At which biaxial strain in the (0001) plane does the mean nearest-neighbour distance of ZrTe (WC type) come to 2.9032 Å within 0.0007 Å? This was determined from a series of MACE-MPA-0 calculations performed with MACE. Runs are available at -0.75, 0, +0.75 and +1.5 % and at no other settings.

The initial setting of +1.5 % results in 2.9089 Å. The current value is too high. As stretching a crystal usually moves its atoms apart, the appropriate next setting is +0.75 %, and this yields 2.9036 Å. This lies within the tolerance, and the search ends here.